Which of 15 films that contain selenium has a minimum direct gap of 1.45 eV, within 0.07 eV? The minimum direct gap was calculated with PBE in the unnamed code, one candidate at a time.

For reference, here is the mean nearest-neighbour distance of every candidate, taken from previous calculations.

<table>
<tr><th>candidate</th><th>crystal structure</th><th>film</th><th>mean nearest-neighbour distance (Å)</th></tr>
<tr><td>LuYSe2F2(11-20)</td><td>R-3m</td><td>8.1 Å</td><td>2.4484</td></tr>
<tr><td>GeSnTeSe(11-20)</td><td>R3m</td><td>19.1 Å</td><td>2.7597</td></tr>
<tr><td>SnPbSeS(11-20)</td><td>R3m</td><td>12.8 Å</td><td>2.7378</td></tr>
<tr><td>Cd5SeS4(11-20)</td><td>R3m</td><td>4.2 Å</td><td>2.4909</td></tr>
<tr><td>AlAgSe2(110)</td><td>I-42d</td><td>4.3 Å</td><td>2.4098</td></tr>
<tr><td>Cd2HgTe2Se(010)</td><td>Imm2</td><td>4.6 Å</td><td>2.7104</td></tr>
<tr><td>K2Au2GeSe4(010)</td><td>–</td><td>10 Å, Se at the surface</td><td>2.6212</td></tr>
<tr><td>Cd2SeS(110)</td><td>–</td><td>9 Å, S at the surface</td><td>2.5492</td></tr>
<tr><td>Mg6Te2SeS3(10-10)</td><td>P31m</td><td>19.2 Å</td><td>2.5108</td></tr>
<tr><td>Hg5Te3Se2(11-20)</td><td>R3m</td><td>6.9 Å</td><td>2.7279</td></tr>
<tr><td>Cd5Te4Se(11-20)</td><td>R3m</td><td>9.2 Å</td><td>2.7606</td></tr>
<tr><td>Sb4Te3Se3(110)</td><td>C2/m</td><td>14.0 Å</td><td>2.7526</td></tr>
<tr><td>HfSe2(001)</td><td>P2_1/c</td><td>6.6 Å</td><td>2.5468</td></tr>
<tr><td>HgSe(110)</td><td>zinc blende</td><td>4.4 Å</td><td>2.6136</td></tr>
<tr><td>ZnCdSe2(11-20)</td><td>R3m</td><td>8.4 Å</td><td>2.4898</td></tr>
</table>

For films that contain selenium, previous calculations suggest a simple rule: where the mean nearest-neighbour distance is larger, the minimum direct gap is mostly smaller. The next candidate is picked accordingly. The search begins with LuYSe2F2(11-20), which gives 2.40 eV. The result lies above the target. We therefore moved to a larger mean nearest-neighbour distance and tried K2Au2GeSe4(010) (2.6212 Å), which gives 1.56 eV. Since the value is too high, the next candidate should have a larger mean nearest-neighbour distance. That is Cd2HgTe2Se(010), at 2.7104 Å, and it yields 1.49 eV. That matches the target of 1.45 eV, and the search ends with this crystal.